# Searching among crystals of space group P6_3mc for a crystal with a prescribed net spin moment per atom

In this protocol the net spin moment per atom of 14 crystals of space group P6_3mc is calculated one crystal after the other with PBE in VASP 6.6.1 until one of them reaches 0.52 μB within 0.04 μB.

Values of the volume per atom from earlier calculations are available for all candidates and are listed below.

| candidate | volume per atom (Å³) |
|---|---|
| SrMnS3 | 20.9 |
| Ca3Mg3FeP4 | 20.5 |
| FeBC | 8.0 |
| Nb2VNi9 | 12.2 |
| Sr3Ni8Sn4 | 18.5 |
| La8Al3Ni | 29.5 |
| Y8In3Ni | 27.6 |
| Lu8MnZn3 | 23.6 |
| Y8CrIn3 | 28.0 |
| MnInNi4 | 12.9 |
| LiFeO2 | 9.4 |
| Nb2VCo9 | 12.1 |
| Li2V3MnO8 | 10.0 |
| MgZn4Cr | 15.6 |

The choice of candidate follows a trend seen in earlier results for crystals of space group P6_3mc: where the volume per atom is larger, the net spin moment per atom is mostly smaller.

As the first candidate we take Nb2VNi9. Its net spin moment per atom comes out at 0.24 μB. To raise the value toward the target, a crystal with a smaller volume per atom is chosen next: FeBC, at 8.0 Å³, which gives 0.88 μB. From the last two results on a straight line, the target lies at about 10.4 Å³ in volume per atom. The run on Li2V3MnO8 (10.0 Å³) gives 0.57 μB. Because the last result is too high, we move to Nb2VCo9, whose volume per atom of 12.1 Å³ is larger. The calculation yields 0.52 μB. The crystal therefore matches the target within the tolerance and is the one the search was looking for.